We looked for the isotropic strain at which the width of the top valence band of SiC (zinc blende) comes to 4.46 eV, give or take 0.02 eV. All runs were done with LDA in the unnamed code. The available runs cover -0.5, 0, +0.5 and +3 %, and nothing in between or beyond.

The search begins at 0 %, with a result of 4.79 eV. Too high so far. To see which way the value moves, we add a run at +0.5 %, which gives 4.73 eV. Drawing a straight line through the last two results puts the target near +2.75 %. The nearest setting we can use is +3 %, with a result of 4.45 eV. This is close enough to the target of 4.46 eV, and the search ends after three runs.

Here are all the runs described above, in the order they were made.

\begin{tabular}{lr}
\hline
strain (\%) & top valence band width (eV) \\
\hline
0 & 4.79 \\
0.5 & 4.73 \\
3 & 4.45 \\
\hline
\end{tabular}